15 crystals that contain hafnium are candidates. Target density: 9.9 g/cm³, within 0.2 g/cm³. Each is calculated in turn with PBEsol in GPAW.

Candidates and their known mean atomic mass:

| candidate | mean atomic mass (u) |
|---|---|
| Hf2SN2 (P6_3/mmc) | 83.41 |
| Hf2BC (R-3m) | 94.95 |
| Hf3TiO8 (Pmm2) | 59.28 |
| Hf2TiVO8 (Imm2) | 48.65 |
| ZrHfTiN3 (P3m1) | 59.93 |
| HfCo3 (Cu3Au type) | 88.82 |
| Hf3Ni2Si3 (Cmcm) | 92.14 |
| HfMnSi2Pb2 (C2/m) | 117.33 |
| HfMoC (P31m) | 95.48 |
| ZrHfNb2Si8 (Imm2) | 56.68 |
| HfTi3O8 (P-4m2) | 37.51 |
| HfAs (rock salt) | 126.71 |
| HfTa3 (Cmmm) | 180.33 |
| ZrHfPb2O6 (Amm2) | 78.01 |
| HfTiB2 (Pmc2_1) | 61.99 |

In earlier results for crystals that contain hafnium, the density is mostly higher when the mean atomic mass is higher. This is used to pick candidates. Run 1 is Hf2BC, with density at 12.1 g/cm³. To bring the result down, ZrHfTiN3 was tried, having a lower mean atomic mass of 59.93 u. It gives 9.2 g/cm³. By a straight line through the last two points, the target lies near 68.38 u in mean atomic mass. HfTiB2 (61.99 u) is nearest and gives 8.9 g/cm³. Contrary to the guide, HfTiB2 is further off. Mean atomic mass alone does not set the result. Continuing. We are below the target, so we look for a higher mean atomic mass. The choice falls on ZrHfPb2O6, with 78.01 u, which gives 9.0 g/cm³. That is too low, so the next candidate has a higher mean atomic mass: HfCo3, with 88.82 u. It gives 11.8 g/cm³. Linear estimate from the last two results: mean atomic mass about 81.48 u. Closest remaining is Hf2SN2, at 83.41 u, giving 9.9 g/cm³. That meets the target. The search ends with this crystal after six runs.